# Screening sheets that contain tellurium for a target density of states near the Fermi level

Target: a density of states near the Fermi level of 0.75 states/eV per atom, within 0.03 states/eV per atom, among 14 sheets that contain tellurium. Each candidate is calculated in turn with PBEsol in Quantum ESPRESSO 7.5.

Known values of the mean nearest-neighbour distance, from earlier calculations, are as follows.

| candidate | mean nearest-neighbour distance (Å) |
|---|---|
| HfTe2 | 2.863 |
| VPtTe2Se2 | 2.515 |
| GaAgTeSe | 2.529 |
| CuTe | 2.585 |
| PtReTe2Se2 | 2.533 |
| PtWTe2Se2 | 2.537 |
| TaTe2 | 2.787 |
| NiTe | 2.502 |
| TaPtTe2Se2 | 2.584 |
| ReTeS | 2.495 |
| TaMoTe2S2 | 2.540 |
| VMoTe2Se2 | 2.558 |
| HfTeS | 2.637 |
| GaAuTeSe | 2.520 |

Within sheets that contain tellurium, the mean nearest-neighbour distance and the density of states near the Fermi level have tended to move in opposite directions: those with a larger mean nearest-neighbour distance mostly have a lower density of states near the Fermi level. This informs the choice.

1. Starting with VMoTe2Se2 gives a density of states near the Fermi level of 0.48 states/eV per atom.
2. Since the result falls short, ReTeS is chosen for its smaller mean nearest-neighbour distance of 2.495 Å. Result: 0.75 states/eV per atom.

ReTeS meets the target with 0.75 states/eV per atom, after two runs.